Of 14 crystals that contain manganese, I want the one whose Fermi velocity is 2.168 ×10⁵ m/s, within 0.200 ×10⁵ m/s. Calculations with PBE in SIESTA 5.4.2 are done for one candidate at a time. The mean nearest-neighbour distance of each candidate is known from earlier calculations and is listed below.

| candidate | mean nearest-neighbour distance (Å) |
|---|---|
| Mn2ZnCd (P4/mmm) | 2.709 |
| MnNiPtRu (Pmmm) | 2.622 |
| MnRh (CsCl type) | 2.633 |
| MnAuSi (half-Heusler) | 2.606 |
| MnMo (Cmmm) | 2.591 |
| Mn2ZnAu (P4/mmm) | 2.699 |
| Mn2PBr (R3m) | 2.439 |
| Ti2MnFe (P4/mmm) | 2.576 |
| MnFeNi2 (P4mm) | 2.465 |
| MnCoNiPd (Pmm2) | 2.498 |
| MnPdSb (half-Heusler) | 2.705 |
| MnFeNiPt (Pmmm) | 2.631 |
| MnNi (P4/mmm) | 2.531 |
| MnFeNi (P3m1) | 2.398 |

Earlier results for crystals that contain manganese show that those with a larger mean nearest-neighbour distance mostly have a higher Fermi velocity. This guides the choice of the next candidate. I start with Ti2MnFe, which gives 3.982 ×10⁵ m/s. The result is above the target. I turn to a crystal with a smaller mean nearest-neighbour distance, MnCoNiPd (2.498 Å), which gives 3.047 ×10⁵ m/s. The last two results, on a straight line, call for a mean nearest-neighbour distance near 2.425 Å. Mn2PBr comes closest with 2.439 Å and gives 1.771 ×10⁵ m/s. A linear estimate from the last two results gives a mean nearest-neighbour distance of about 2.457 Å. The closest remaining candidate is MnFeNi2 (2.465 Å). Its result is 2.081 ×10⁵ m/s. So this is the crystal that fits the target of 2.168 ×10⁵ m/s. The search ends after four runs.